This search finds the biaxial strain in the (001) plane for which the volume per atom of NaMnO2 (P-1) equals 10.965 Å³ within 0.030 Å³. Calculations: MACE-MPA-0+D3(BJ), MACE 0.3.16. The search is limited to -3, -2, -1 and 0 %. Runs at other settings are not possible.

At 0 %, the first run gives 11.154 Å³. Because stretching a crystal usually gives it more volume, a result that is too high calls for a move toward -1 %. That run gives 10.982 Å³. That matches 10.965 Å³ within the tolerance, and the search is done.